Target in-plane stress for WMoS4 (P-6m2) through adjustment of the biaxial strain in the (0001) plane

We want to find the biaxial strain in the (0001) plane at which WMoS4 (P-6m2) has an in-plane stress of 8.4 GPa, give or take 0.9 GPa. The runs use PBE+D3(BJ) in VASP. The choice is limited to -3, -1.5, +1.5 and +3 %. Runs at other settings are not possible.

Our starting point is -1.5 %, which gives -4.7 GPa. The result so far is too low, and more stretching needs more tensile stress. On that basis the search continues with +3 %, which returns 7.9 GPa. With this result inside the tolerance, the search is complete. It took two runs in total.